Calculations with DD-RSH-CAM in VASP, carried out for one candidate at a time, are used to find which of 14 crystals that contain strontium has a band gap of 3.97 eV within 0.20 eV. The crystal structures were relaxed beforehand with HSE06. The table below lists the candidates together with their known mean atomic mass.

```
candidate	structure	mean atomic mass (u)
SrHfO3	R-3c	62.8
SrMnWO6	P312	46.9
SrTiO3	R-3c	36.7
SrCaF4	P4/mmm	33.9
SrTiO3	I4/mcm	36.7
SrNbNO2	P4mm	45.3
SrPb3O4	I4mm	96.7
Sr2TaAlO6	Fm-3m	47.9
Sr2PbO4	I4/mmm	63.8
SrSe	CsCl type	83.3
SrMnSO6	P312	30.1
Sr2SiO4	I4/mmm	38.2
Sr2SnO4	I4/mmm	51.1
SrBi2O6	P-31m	66.8
```

Earlier calculations on crystals that contain strontium indicate that mean atomic mass and band gap mostly move in opposite directions: a higher mean atomic mass usually accompanies a smaller band gap. The candidates are chosen accordingly.

1. The search begins with SrMnWO6, whose band gap comes out as 4.65 eV.
2. Since the result is too high, Sr2SnO4 is chosen next for its higher mean atomic mass (51.1 u). Its calculation yields 5.90 eV.
3. The calculation for Sr2SnO4 contradicts the rule of thumb, moving the result away from the target. Other factors besides the mean atomic mass play a role, and the search continues. A result above the target calls for a crystal with a higher mean atomic mass. The next candidate, SrBi2O6 (66.8 u), gives 4.00 eV.

The result matches the target of 3.97 eV within the tolerance, so this is the crystal that was looked for.